Calculations with r2SCAN in GPAW 26.7.0 were performed for one candidate at a time, in order to identify among 13 crystals of space group Imm2 one whose volume per atom is 35.032 Å³, within 0.700 Å³. The candidates are listed below together with their known mean atomic mass.

```
candidate	mean atomic mass (u)
Si3GeSn2	65.72
Si2C	22.73
AlIn2N3	49.77
Al5AsP4	33.37
ZrSi2GeO8	29.00
TaNbAs2	105.92
GaIn2AsP2	72.71
MgCdHgTe3	120.02
VWN2	65.70
Ga3As2P	65.00
In3As2P	87.55
Hf2SeS	117.00
Ti3MoN2	44.59
```

In the search, use was made of the tendency, seen in earlier results for crystals of space group Imm2, of a higher mean atomic mass to go mostly with a larger volume per atom. For ZrSi2GeO8, the first candidate, the calculation gave 9.502 Å³. As the value fell short of the target, MgCdHgTe3, whose mean atomic mass is higher at 120.02 u, was calculated next and gave 34.754 Å³. The search was accordingly concluded, this crystal being the one that was looked for.